# Determination of the biaxial strain in the (0001) plane at which MoS2 (P6_3/mmc) reaches a specified volume per atom

This entry records the search for the biaxial strain in the (0001) plane at which the volume per atom of MoS2 (P6_3/mmc) reaches 16.802 Å³, within 0.060 Å³. Each run is a PBE+D3(BJ) calculation performed in VASP 6.6.1. Calculations are available only at the following settings: -4.5, -3, -1.5 and 0 %.

Starting at 0 %, the value obtained is 17.265 Å³. So far the result is too high. It is known that stretching a crystal usually gives it more volume. The search therefore moves to −3 %, which yields 16.419 Å³.

A straight line through the last two runs reaches the target at about −1.6 %. The nearest available setting is −1.5 %, which gives 16.839 Å³. With this result inside the tolerance, the search is complete after three runs.

The following table records every run discussed here, in the sequence of execution.

| strain (%) | volume per atom (Å³) |
|---|---|
| 0 | 17.265 |
| −3 | 16.419 |
| −1.5 | 16.839 |